Among 16 crystals that contain cadmium, we look for one whose effective hole mass equals 0.562 mₑ within 0.020 mₑ. VASP 6.6.1 calculates the effective hole mass at the PBEsol level for one candidate at a time.

Earlier calculations supply the minimum direct gap for every candidate. The table collects these values.

| candidate | structure | minimum direct gap (eV) |
|---|---|---|
| CdPb2Te2Se | P3m1 | 1.3 |
| ZnCd4Te5 | Cm | 0.7 |
| Mg5Cd3S8 | P222 | 2.3 |
| ZnCdTe2 | P-4m2 | 0.8 |
| Cd5SeS4 | Cm | 0.8 |
| K4CdAs2 | R-3m | 0.7 |
| Be4CdSe2S3 | R3m | 2.1 |
| ZnCdBi4Se8 | C2 | 0.4 |
| Mg4CdS5 | I-4m2 | 2.6 |
| Mg2ZnCdS4 | P3m1 | 1.9 |
| Mg3Cd4Te6Se | Cm | 1.2 |
| Zn2BeCd3S6 | P3m1 | 1.4 |
| MgCd3Se2S2 | Amm2 | 1.1 |
| In4CdP4Se | R3m | 0.4 |
| Zn3BeCd3Se7 | R3m | 0.8 |
| Mg2CdHgTe4 | Cm | 1.0 |

Earlier results show a trend within crystals that contain cadmium. A larger minimum direct gap mostly comes with a larger effective hole mass, which points to the next candidate. The first candidate is MgCd3Se2S2, with an effective hole mass of 0.279 mₑ. The value undershoots, so we select Zn2BeCd3S6, whose minimum direct gap of 1.4 eV is larger. This gives 0.429 mₑ. Fitting a straight line to the last two points gives a minimum direct gap of roughly 1.7 eV. Of the remaining crystals, Mg2ZnCdS4 comes closest at 1.9 eV. It yields 0.568 mₑ. This crystal satisfies the target of 0.562 mₑ within the tolerance, and the search closes after three runs.